Selecting among crystals that contain lead by maximum zone-centre phonon frequency without LO shift

Which of 10 crystals that contain lead has a maximum zone-centre phonon frequency without LO shift of 99.95 cm⁻¹, within 20.00 cm⁻¹? We answer this by calculating the maximum zone-centre phonon frequency without LO shift of one candidate after another with PBE in GPAW.

For each candidate, the mean atomic mass is available in advance, as listed below.

```
candidate,mean atomic mass (u)
Li2SnPb (Heusler),84.95
MoGePbO6 (P312),52.42
SnPbSeS (Pmm2),109.24
Pb2TeS (R-3m),143.51
Pb3SeS2 (P-3m1),127.45
PbCO3 (R3m),53.44
TaPbSe2 (P-6m2),136.52
MgPbS2 (R3m),73.91
K2PbPCl (Cmmm),70.36
MgPb3 (Cu3Au type),161.48
```

The choice of candidates follows a trend from earlier results for crystals that contain lead: a higher mean atomic mass mostly comes with a lower maximum zone-centre phonon frequency without LO shift.

The first candidate is Li2SnPb, with a calculated maximum zone-centre phonon frequency without LO shift of 255.70 cm⁻¹. Since the result exceeds the target, the next candidate has a higher mean atomic mass. This is SnPbSeS (109.24 u), which gives 158.60 cm⁻¹. From the last two results, a linear estimate suggests a mean atomic mass of about 123.91 u. Among the remaining crystals, Pb3SeS2 (127.45 u) is closest, and its value is 219.94 cm⁻¹. With Pb3SeS2, the result departs further from the target, contrary to expectation. Factors other than the mean atomic mass therefore matter, and we continue. Being above the target, the result calls for a higher mean atomic mass. The next candidate, TaPbSe2 at 136.52 u, gives 269.82 cm⁻¹. The value for TaPbSe2 lies further from the target than expected from the mean atomic mass. This shows that the mean atomic mass is not all that counts. The search proceeds. To lower the result, we select MgPb3, with a higher mean atomic mass of 161.48 u. Its value is 108.54 cm⁻¹. This crystal is therefore the one sought, found after five runs.